**Setting the mean nearest-neighbour distance of Co2Ni2Si3Ge (Pm) by adjusting the biaxial strain in the (001) plane**

The question here is at which biaxial strain in the (001) plane the mean nearest-neighbour distance of Co2Ni2Si3Ge (Pm) reaches 2.3177 Å, to within 0.0009 Å. We answer it with SevenNet-0 calculations in SevenNet. The runs are restricted to -3, -1.5, 0, +1.5 and +3 %. No other settings can be used.

Starting at 0 %, the result is 2.3158 Å. The current value is too low. It is known that stretching a crystal usually moves its atoms apart, so +3 % is the sensible next step. The run at +3 % gives 2.3237 Å. The target lies between the results at 0 % and +3 %, so the next run is at +1.5 %, in between. It gives 2.3201 Å. Since 0 % and +1.5 % are next to each other among the settings and the target of 2.3177 Å lies between their results, there is nothing further to try. Neither is within the tolerance. The nearer result is 2.3158 Å, for 0 %, and a straight line between the two reaches the target at about +0.7 %.